# Screening ionisation energies of films with (010) faces

The aim is an ionisation energy of 4.87 eV, within 0.04 eV, among 9 films with (010) faces. Each candidate gets its own r2SCAN+D4 calculation in the unnamed plane-wave code.

From earlier runs, the band gap of each candidate is as follows.

| candidate | crystal structure | film | band gap (eV) |
|---|---|---|---|
| Mg2Zn3Te5(010) | R3m | 4.4 Å | 3.164 |
| AlGaIn2P4(010) | Cm | 10.0 Å | 1.378 |
| CsCN(010) | Amm2 | 17.2 Å | 4.733 |
| Ga4CdBi4S(010) | R3m | 4.4 Å | 1.086 |
| ZnCd3O4(010) | C2/m | 4.9 Å | 0.241 |
| ZnBe3TeSe2S(010) | Cm | 3.8 Å | 2.252 |
| SrZnO2(010) | Pnma | 6.6 Å | 2.094 |
| Li3Al2GaO6(010) | C2/m | 4.3 Å | 3.074 |
| AlGaAsP(010) | Cm | 17.7 Å | 1.320 |

Guiding the choice: in earlier results for films with (010) faces, those with a larger band gap mostly had a higher ionisation energy.

For ZnBe3TeSe2S(010), the first candidate, the calculated ionisation energy is 5.74 eV. Above target, so the next pick is ZnCd3O4(010), whose band gap, 0.241 eV, is smaller. Result: 4.86 eV. Found it. This crystal meets the tolerance after two runs.